The task is to find, among 9 films with (11-20) faces, a crystal with an ionisation energy of 5.210 eV, to within 0.050 eV. Each candidate is calculated separately with r2SCAN+SOC in the unnamed code. These calculations start from structures relaxed with PBEsol.

Earlier calculations give the band gap for every candidate. These values are collected in the following table.

\begin{tabular}{lrrr}
\hline
candidate & crystal structure & film & band gap (eV) \\
\hline
GaInTe2(11-20) & R-3m & 4.2 Å & 0.63 \\
GePb2C(11-20) & R3m & 4.0 Å & 0.50 \\
Ga2SbAs(11-20) & R3m & 10.4 Å & 0.67 \\
ZrSiC2(11-20) & P3m1 & 6.6 Å & 0.33 \\
ZnSiSb2(11-20) & R3m & 4.3 Å & 0.82 \\
TaPC2(11-20) & R3m & 6.1 Å & 0.23 \\
InCuO2(11-20) & P3m1 & 3.4 Å & 1.04 \\
ZnSnSbAs(11-20) & R3m & 4.3 Å & 0.79 \\
InBP2(11-20) & R3m & 7.3 Å & 0.74 \\
\hline
\end{tabular}

Within films with (11-20) faces, earlier results show that the ionisation energy is mostly higher when the band gap is larger. Candidates are chosen with this in mind.

1. We start with TaPC2(11-20) and obtain an ionisation energy of 4.053 eV.
2. The result falls short of the target. We pick a crystal with a larger band gap, ZnSiSb2(11-20) at 0.82 eV, and obtain 5.236 eV.

The search ends with this crystal, which meets the target after two runs.